The question addressed here is which pressure yields a volume per atom of 9.359 Å³ for B2AsN (P-4m2), within 0.020 Å³. It is answered by r2SCAN calculations in the unnamed plane-wave code. The settings accessible to the calculations are restricted to 0, 2, 4 and 8 GPa.

Starting at 0 GPa, the calculation yields 9.543 Å³. It is known that pressure lowers the volume per atom. With the value so far too high, 2 GPa was therefore calculated next, giving 9.451 Å³. The last two runs define a straight line that meets the target near 4.0 GPa. The closest setting that can be used is 4 GPa, which gives 9.364 Å³. The target value, 9.359 Å³, is thus reached within the tolerance, and the search was stopped.